For SnSe (single layer), the question is which share of Sn replaced by Pb gives a band gap of 1.139 eV, to within 0.020 eV. It is answered with PBEsol calculations in VASP. Only the following settings can be calculated: 0, 25, 50, 75 and 100 %.

The first run, at 75 %, gives 0.916 eV. As the value is too low and the direction is not yet known, the next run is at 25 %. It yields 0.810 eV. The last step went the wrong way, so the next run is at 100 %, on the other side. It gives 1.136 eV. The result is close enough to the target, and no further runs are needed.